**Search over strain along [110] under uniaxial stress for a target density in SrHfO3 (I4/mcm)**

At which strain along [110] under uniaxial stress does the density of SrHfO3 (I4/mcm) come to 7.70 g/cm³, within 0.01 g/cm³? This is determined by calculations with SCAN+rVV10 in VASP. Only -1.5, -0.75, 0, +0.75 and +1.5 % are available as settings for the runs.

The initial calculation is made at 0 % and returns 7.78 g/cm³. Status: the value is too high. It is known that stretching a crystal usually lowers its density. Setting +1.5 % lies on the side this indicates, and its result is 7.71 g/cm³. This agrees with the target within tolerance, which ends the search.